**Volume per atom of TaMo3Se2S6 (Pm) as a function of biaxial strain in the (001) plane**

Problem: find the biaxial strain in the (001) plane for which the volume per atom of TaMo3Se2S6 (Pm) equals 18.2 Å³ within a tolerance of 0.1 Å³. Calculations use GFN1-xTB in tblite. Consider only -2, -1, 0, +1 and +2 %, since runs at any other setting are not possible here.

Start with 0 %. The result is 17.9 Å³.
With the value too low, the next setting is chosen on the side indicated by the fact that stretching a crystal usually gives it more volume. This is +1 %, and the result is 18.2 Å³.
This lies within the tolerance, and the search ends.